The task for FeCo6Pt7 (P4/mmm) is to find the pressure that brings its volume per atom to 13.33 Å³, within 0.03 Å³, using PBE calculations in the unnamed plane-wave code. We can run at 0, 2.5, 5 and 10 GPa, with nothing in between.

A first run is made at 0 GPa and gives 13.61 Å³. With the value too high and the fact that pressure lowers the volume per atom, 5 GPa is the next setting to run. It yields 13.32 Å³. That is within tolerance, so the search stops here. Between the runs, interpolation places the exact target of 13.33 Å³ at about 4.83 GPa.